## Solution: choosing the pressure that gives TiH2 (fluorite) its wanted lattice parameter a

For TiH2 (fluorite), find the pressure at which the lattice parameter a comes to 4.3227 Å within 0.0030 Å. Each run is a calculation with PBEsol in VASP. Results can be obtained for 0, 1.5, 3, 4.5 and 6 GPa, and for no other settings.

Starting at 0 GPa, the result is 4.3760 Å. The value so far is too high. Since pressure usually shortens the lattice parameters, the next setting is 3 GPa, which gives 4.3483 Å. Next comes 6 GPa, the available setting nearest to 5.8 GPa, where a straight line through the last two runs reaches the target. It gives 4.3224 Å. Since this lies within the tolerance of the target value, no further runs are needed.